The aim was to find, among 12 crystals that contain lanthanum, a crystal whose density of states near the Fermi level is 1.3 states/eV per atom to within 0.1 states/eV per atom. Each candidate was calculated separately using PBEsol in VASP. The mean nearest-neighbour distance of each candidate is known from earlier calculations and is listed below.

```json
[
  {"candidate": "SrLaCd4", "structure": "F-43m", "mean nearest-neighbour distance (Å)": 3.1704},
  {"candidate": "LaTaZn2N4", "structure": "I-4m2", "mean nearest-neighbour distance (Å)": 2.1545},
  {"candidate": "La2Ga4NiPd", "structure": "Amm2", "mean nearest-neighbour distance (Å)": 2.6305},
  {"candidate": "LaAl2", "structure": "cubic Laves", "mean nearest-neighbour distance (Å)": 3.0138},
  {"candidate": "La8S", "structure": "P-62m", "mean nearest-neighbour distance (Å)": 3.2583},
  {"candidate": "La2ScVO6", "structure": "P4/mmm", "mean nearest-neighbour distance (Å)": 2.1133},
  {"candidate": "LaInCu2", "structure": "Heusler", "mean nearest-neighbour distance (Å)": 2.9341},
  {"candidate": "CaLaNi2S6", "structure": "Fm-3m", "mean nearest-neighbour distance (Å)": 2.4226},
  {"candidate": "LaCeH4", "structure": "R-3m", "mean nearest-neighbour distance (Å)": 2.3476},
  {"candidate": "LaY2", "structure": "P-6m2", "mean nearest-neighbour distance (Å)": 3.5225},
  {"candidate": "LaFeRu2O6", "structure": "R3", "mean nearest-neighbour distance (Å)": 2.0335},
  {"candidate": "KLaTa2O6", "structure": "P4/mmm", "mean nearest-neighbour distance (Å)": 2.1620}
]
```

For crystals that contain lanthanum, previous results indicate that the mean nearest-neighbour distance and the density of states near the Fermi level tend to rise together: where the mean nearest-neighbour distance is larger, the density of states near the Fermi level is mostly higher as well. This informs the order of candidates.

1. The first candidate is LaY2, with a calculated density of states near the Fermi level of 1.8 states/eV per atom.
2. That is too high, so the next candidate should have a smaller mean nearest-neighbour distance: LaInCu2, at 2.9341 Å. It gave 0.4 states/eV per atom.
3. Draw a straight line through the last two points. It reaches the target at a mean nearest-neighbour distance of roughly 3.3124 Å. La8S, at 3.2583 Å, is the closest match left. It gives 1.3 states/eV per atom.

The result agrees with 1.3 states/eV per atom, which identifies this crystal as the one sought.